The question now is which of 11 crystals that contain silicon has a formation energy of −2.22 eV/atom, to within 0.10 eV/atom. I calculate the formation energy with PBE in CP2K, one candidate at a time.

From earlier calculations I already know the volume per atom of each candidate:

| candidate | structure | volume per atom (Å³) |
|---|---|---|
| Si2Ge3SnPbC | Pm | 23.69 |
| Mo2Si3Ge | Amm2 | 14.07 |
| Ni3PtSi8 | P4/mmm | 14.21 |
| Si3Ge3Sn4 | R3m | 27.80 |
| Li6MoSiO8 | Pm | 11.02 |
| Mg4SiGe | P4/nmm | 22.28 |
| CoNi3Si8 | P4/mmm | 13.20 |
| PdSiGe | I-4m2 | 17.82 |
| SiSnPbC | Cm | 23.23 |
| HfSi2GeO8 | P222_1 | 10.71 |
| PdIrSi2 | Pmm2 | 14.10 |

For crystals that contain silicon, I know from earlier results that the formation energy mostly rises with the volume per atom. Where I need a higher formation energy, I pick a candidate whose volume per atom is larger.

For Si2Ge3SnPbC, the first candidate, I find 0.34 eV/atom. That is too high, so I turn to a crystal with a smaller volume per atom: HfSi2GeO8, at 10.71 Å³. It gives −2.42 eV/atom. From a linear estimate based on the last two results, the target should lie near a volume per atom of 11.65 Å³. The closest remaining candidate is Li6MoSiO8 (11.02 Å³). It gives −2.28 eV/atom. The result lies within the tolerance of the target, which makes this the crystal I wanted.